Among 11 crystals that contain scandium, we look for one with a Young's modulus of 93.6 GPa within 8.0 GPa, calculating the Young's modulus with PET-OMat-S in UPET for one candidate at a time.

Previous calculations already determine the formation energy for every candidate, which the table summarises.

```
candidate          formation energy (eV/atom)
ScCrH2 (Pmmm)                           -0.11
Sc2Ga2InN5 (R-3m)                       -0.70
YSc2GaN4 (Pmmm)                         -1.37
ScAl3In2N6 (P31m)                       -0.89
ScCu (CsCl type)                        -0.27
YSc4B2N7 (Cm)                           -1.28
ScN (rock salt)                         -1.97
CaMgScGe2 (Cmmm)                        -0.59
Sc2AlGa3N6 (P2/m)                       -0.81
YSc2Al2N5 (R-3m)                        -1.51
YScN2 (I4_1/amd)                        -1.82
```

Among crystals that contain scandium, a higher formation energy mostly goes with a lower Young's modulus, according to earlier results. The search uses this to pick the next candidate. Our first calculation, for YSc2GaN4, gives a Young's modulus of 261.3 GPa. We continue with ScCu, whose formation energy is higher at -0.27 eV/atom, because the last result is too high. This yields 96.3 GPa. The result matches the target within the tolerance, which identifies this crystal as the one sought.